Setting the maximum zone-centre phonon frequency without LO shift of Al2SbAs (P-4m2) by adjustment of pressure

The objective is a maximum zone-centre phonon frequency without LO shift of 360 cm⁻¹ for Al2SbAs (P-4m2), to within 1 cm⁻¹, by adjusting the pressure. Each run is a PBEsol calculation in VASP 6.6.1. Only the following settings can be evaluated: 0, 1, 2, 3 and 4 GPa.

An initial run is made at 3 GPa and gives 370 cm⁻¹.
Since the result exceeds the target and the direction is not yet known, a further run is made at 2 GPa, giving 366 cm⁻¹.
The last step went in the right direction but not far enough. The next run, at 1 GPa, gives 360 cm⁻¹.
This satisfies the tolerance, and the search is concluded.

The table below lists each run described above, in the order performed.

```
pressure (GPa)  max. phonon at Γ, no LO shift (cm⁻¹)
3                                                370
2                                                366
1                                                360
```